Task: find which of 13 crystals of space group C2/m that contain silver has a Debye temperature of 274.49 K, within 10.00 K. The Debye temperature is calculated for one candidate at a time with MACE-MPA-0 in MACE. Values of mean atomic mass, available for all candidates, are given in the following table.

| candidate | mean atomic mass (u) |
|---|---|
| Cs2CuAgO2 | 78.21 |
| LiAg3Rh2O6 | 52.70 |
| In3Ag5O4 | 78.98 |
| Mg2Ag5 | 83.99 |
| InAg7O4 | 77.83 |
| AlGa2Ag3O6 | 48.84 |
| Hf4Al6AgAu | 98.39 |
| NiAg2Hg | 118.76 |
| ZnAg2SnO4 | 57.98 |
| K4AgAuBi2 | 109.90 |
| Y2ScAg3O6 | 53.53 |
| Co2Cu2Ag | 70.57 |
| In2Ag3BiO6 | 71.52 |

For crystals of space group C2/m that contain silver, earlier results link a higher mean atomic mass to a mostly lower Debye temperature. The next candidate is chosen on that basis.

1. First candidate: Cs2CuAgO2. Calculated Debye temperature: 120.35 K.
2. Since the result is below target, AlGa2Ag3O6 is chosen for its lower mean atomic mass of 48.84 u. It gives 433.57 K.
3. By a linear estimate the target corresponds to a mean atomic mass of about 63.76 u. The nearest remaining candidate, ZnAg2SnO4 (57.98 u), gives 310.92 K.
4. This is too high, so a crystal with a higher mean atomic mass is next: Co2Cu2Ag, with 70.57 u. It gives 274.07 K.

This is the crystal that was looked for, and the search ends.